# Biaxial strain in the (0001) plane as a control on the minimum direct gap of Na2TaNbO6 (R3)

Calculations with PBE in CP2K 2026.2 are used to determine the biaxial strain in the (0001) plane at which Na2TaNbO6 (R3) has a minimum direct gap of 2.64 eV, to within 0.01 eV. The crystal structures entering these calculations had been relaxed with PBEsol in a prior step. It should be kept in mind that the calculations were restricted to -1, 0, +1 and +2 %.

At -1 %, the initial run returns 2.72 eV. A value that is too high at the very end of the range leaves only one direction open. The search accordingly moves to 0 %, where the result is 2.64 eV. With the result now inside the tolerance, the search ends. It required two runs in all.